### Identification of a crystal with a given shear modulus among crystals that contain cobalt

Among 9 crystals that contain cobalt, one is sought whose shear modulus equals 72.88 GPa to within 3.00 GPa. Candidates are calculated in turn with MACE-MPA-0, using MACE.

For each of the candidates, the volume per atom is already known from previous calculations and is shown below.

| candidate | structure | volume per atom (Å³) |
|---|---|---|
| Co3NiCu4 | C2 | 11.441 |
| NbMnAlCo | F-43m | 13.291 |
| CoCuSi2 | Pmc2_1 | 12.303 |
| V2FeCo5N2 | Fmmm | 10.385 |
| VCoSi | half-Heusler | 13.646 |
| CoSi | P2_13 | 10.738 |
| FeCo2Ni4Pt | P-4m2 | 11.740 |
| CdCoPt2O4 | P2/m | 12.435 |
| InCoSn2 | P-6m2 | 22.360 |

Within crystals that contain cobalt, earlier calculations show that a lower shear modulus mostly accompanies a larger volume per atom. Candidates are chosen with this in mind.

The first candidate is V2FeCo5N2, for which the shear modulus comes out as 131.18 GPa.

As the result exceeds the target, the next candidate should have a larger volume per atom. VCoSi, with 13.646 Å³, gives 73.25 GPa.

Its value lies within the tolerance, and this crystal is accordingly the one that was sought. The search required two runs.